In this exercise I search 10 films with (110) faces that contain phosphorus for an ionisation energy of 5.726 eV, within 0.090 eV, calculating one candidate at a time with PBE in Quantum ESPRESSO.

Earlier calculations give the mean nearest-neighbour distance for each candidate, as listed here.

```
candidate      crystal structure                    film  mean nearest-neighbour distance (Å)
InP(110)                       –   8 Å, P at the surface                               2.5567
GaP(110)             zinc blende                   7.8 Å                               2.3568
AlP(110)             zinc blende                   9.7 Å                               2.3561
In2SbP(110)                    –  8 Å, Sb at the surface                               2.6074
Ba3ZnP2S(110)             P4/mmm                  13.2 Å                               2.7247
K3GaP2(110)                 C2/c                  14.6 Å                               2.7171
Ga2AsP(110)               Pmc2_1                   3.4 Å                               2.3526
BP(110)              zinc blende                   6.4 Å                               1.9156
In2BiP(110)                    –  10 Å, P at the surface                               2.7066
In2PN(110)                     –   8 Å, N at the surface                               2.2886
```

In earlier results for films with (110) faces that contain phosphorus, the mean nearest-neighbour distance and the ionisation energy mostly move in opposite directions: a larger mean nearest-neighbour distance usually means a lower ionisation energy. I let this guide the search.

Starting with Ba3ZnP2S(110), I find 3.350 eV.

This is too low, so I take a crystal with a smaller mean nearest-neighbour distance next: BP(110), whose mean nearest-neighbour distance is 1.9156 Å. It gives 5.770 eV.

I have found my crystal. BP(110) comes to 5.770 eV, after two runs in total.